This section describes a search: at which biaxial strain in the (001) plane does the band gap of SiPbO3 (cubic perovskite) come to 2.17 eV, within 0.01 eV? The calculations were done with mBJ, using VASP 6.6.1. We took the structures as relaxed with r2SCAN and did not relax them again. We can run the calculation at -4.5, -3, -1.5 and 0 %, and at no other setting.

At 0 %, the first calculation gives 2.27 eV. Because the first run already sat at the end of the range and came out too high, every remaining setting lies on one side of it. We therefore continued with -1.5 % and obtained 2.24 eV.

The last two points, joined by a straight line, suggest about -5.0 %. We take the nearest available setting, -4.5 %, which gives 2.18 eV. Since this is within the tolerance, we stop here.